The aim of this search is to find the biaxial strain in the (0001) plane at which the mean nearest-neighbour distance of AlBPN (R3m) reaches 1.7803 Å, within 0.0010 Å. Each run is a PBEsol calculation in VASP. Runs are available only at the following settings: -1, 0, +1 and +2 %.

The starting point is 0 %, and the result there is 1.7656 Å.

A result that is too low can be corrected with a known relation, namely that stretching a crystal usually moves its atoms apart. Following it, the search continues at +2 %, which gives 1.7804 Å.

This value matches 1.7803 Å within the tolerance, which ends the search.

Interpolating the results gives about +1.99 % as the setting where exactly 1.7803 Å would be reached.